Sought is the biaxial strain in the (0001) plane at which Ti4AlN3 (P6_3/mmc) has a mean nearest-neighbour distance of 2.146 Å, within 0.002 Å. Calculations with PBEsol in VASP 6.6.1 are used. The settings available for runs are limited to -2.4, -1.2, 0, +1.2 and +2.4 %.

Starting at -1.2 %, the result is 2.155 Å. It is known that stretching a crystal usually moves its atoms apart. With the current value too high, -2.4 % was therefore chosen next, and 2.145 Å was obtained. With this, 2.146 Å is matched within the tolerance after two runs, and the search is closed. From interpolation between the runs, about -2.28 % would give exactly 2.146 Å.